# Crystals of space group Immm that contain sulfur: identification of a crystal with a specified maximum zone-centre phonon frequency without LO shift

Calculations with PBEsol in VASP were performed for one candidate at a time, to identify which of 9 crystals of space group Immm that contain sulfur has a maximum zone-centre phonon frequency without LO shift of 271 cm⁻¹ within 10 cm⁻¹.

Earlier calculations give the following values of the mean nearest-neighbour distance for the candidates.

| candidate | mean nearest-neighbour distance (Å) |
|---|---|
| SnPb2S3 | 2.9022 |
| Sn2SN2 | 2.2427 |
| Ca5Se4S | 2.8948 |
| SrS2 | 2.4166 |
| CaS2 | 2.3694 |
| MgSn2S3 | 2.7005 |
| Pb3SeS2 | 2.9555 |
| BaS2 | 2.4584 |
| K2PtS2 | 2.7075 |

The choice of candidates relied on earlier results for crystals of space group Immm that contain sulfur, in which the maximum zone-centre phonon frequency without LO shift is mostly lower where the mean nearest-neighbour distance is larger.

The search starts with BaS2, which gives 470 cm⁻¹.

This is above the target, so a crystal with a larger mean nearest-neighbour distance was chosen next: K2PtS2, whose mean nearest-neighbour distance is 2.7075 Å. It gives 351 cm⁻¹.

Connecting the last two results by a straight line gives a mean nearest-neighbour distance of about 2.8750 Å for the target. The next candidate, Ca5Se4S (2.8948 Å), gives 264 cm⁻¹.

With this result within the tolerance, the search is complete. It required three runs.